Target: a density of 5.79 g/cm³ for Sr2TiSnO6 (Pmm2), within 0.01 g/cm³. To get there, the pressure is changed and each run is calculated in UPET with PET-OMat-S. Runs can be done only at 0, 2.5, 5 and 7.5 GPa.

First run at 0 GPa: 5.51 g/cm³. So far the value is too low. Known from physics: pressure raises the density. Next run uses 5 GPa and gives 5.70 g/cm³.

Drawing a straight line through the two latest results points to roughly 7.4 GPa. At 7.5 GPa, the nearest setting, the value is 5.79 g/cm³. This meets the target of 5.79 g/cm³. Search ends.